We look for a crystal with an elastic constant C11 of 100.4 GPa, give or take 10.0 GPa, among 14 crystals of two elements. Each candidate is calculated in turn with PET-OMAD-S in UPET. We start from results that are already available. Earlier calculations give the following values of mean nearest-neighbour distance for the candidates.

```
candidate	structure	mean nearest-neighbour distance (Å)
MnSi	CsCl type	2.3967
LiSb	P4/mmm	3.0696
MgSe	rock salt	2.7233
TiAl	P4/mmm	2.7973
NbC	rock salt	2.2260
AgAu3	Cu3Au type	2.8774
OsSi	CsCl type	2.5412
TiOs	CsCl type	2.6507
SnO2	Pa-3	2.0871
Ti3Sb	Pm-3n	2.6518
Ga3Pt2	P-3m1	2.5254
In3Os	P4_2/mnm	2.6637
TiS	NiAs type	2.4475
ZnPt	P4/mmm	2.6510
```

In crystals of two elements, as earlier results show, the elastic constant C11 mostly decreases as the mean nearest-neighbour distance becomes larger. This served as our guide in the search.

Our first candidate, NbC, gives an elastic constant C11 of 535.1 GPa.

Since the value is too high, the next choice is LiSb, with a larger mean nearest-neighbour distance of 3.0696 Å. Its result is 105.4 GPa.

This is the crystal we were looking for, so the search ends here.